Selecting among crystals that contain nitrogen by minimum direct gap

To find which of 10 crystals that contain nitrogen reaches a minimum direct gap of 3.041 eV within 0.100 eV, the candidates are calculated one after another with SIESTA at the vdW-DF-C09 level. The crystal structures used here had previously been relaxed with PBEsol.

The mean atomic mass of every candidate is already known and is listed in the following table.

\begin{tabular}{lrr}
\hline
candidate & structure & mean atomic mass (u) \\
\hline
Si5GeN8 & I-4 & 23 \\
ScAl3In2N6 & P3m1 & 37 \\
Sr2TaGaN4 & P4mm & 60 \\
KCSN & Pbcm & 24 \\
AlBN2 & P-4m2 & 16 \\
KLi3H8N4 & I-4 & 8 \\
Al2BN3 & P3m1 & 18 \\
TaGaPb2N4 & P4mm & 90 \\
ZrSi5N8 & I-4 & 25 \\
HfSi5N8 & Pm & 31 \\
\hline
\end{tabular}

Since earlier results for crystals that contain nitrogen show that those with a higher mean atomic mass mostly have a smaller minimum direct gap, the mean atomic mass of each candidate offered a guide to where its minimum direct gap would lie.

1. The first calculation, for Sr2TaGaN4, returns 0.969 eV.
2. Because the last value is too low, Si5GeN8 is chosen next for its lower mean atomic mass of 23 u, yielding 3.765 eV.
3. Joining the last two results by a straight line suggests a mean atomic mass near 33 u. The nearest remaining candidate is HfSi5N8, with 31 u, for which the result is 2.976 eV.

This crystal is therefore the one that was sought, and the search ended there.